I tried to identify which of 13 crystals of space group P-62m has a maximum zone-centre phonon frequency without LO shift matching 173.33 cm⁻¹ within 8.00 cm⁻¹. For this I ran PET-OMat-S calculations in UPET 0.3.1, one candidate at a time.

Earlier calculations give the volume per atom for every candidate. I list them below.

```
candidate	volume per atom (Å³)
YAlPt	19.910
K5AgTe3	44.994
FeAuP	15.199
ScGaP	17.355
Mn3Pd3AsP2	14.867
K5AgS3	33.857
K5AgSe3	37.794
TiMoGe	15.900
ZrHfAl2Pd2	17.752
K5LiSe3	36.429
K5CuSe3	36.418
Ti3P2S3	16.985
YMgPt	21.448
```

I chose the next candidate based on earlier results for crystals of space group P-62m, where a larger volume per atom usually comes with a lower maximum zone-centre phonon frequency without LO shift.

For K5AgS3, the first candidate, I got a maximum zone-centre phonon frequency without LO shift of 245.47 cm⁻¹. Since the result was above the target, I moved to a larger volume per atom and tried K5AgTe3 (44.994 Å³), which gave 134.81 cm⁻¹. A straight line through the last two results puts the target at a volume per atom of about 41.117 Å³. Of the candidates left, K5AgSe3 (37.794 Å³) comes nearest, and it gave 159.69 cm⁻¹. From a linear estimate based on the last two results, the target should lie near a volume per atom of 33.847 Å³. The closest remaining candidate was K5CuSe3, at 36.418 Å³, which gave 173.48 cm⁻¹. I took this crystal as the answer, having made four runs.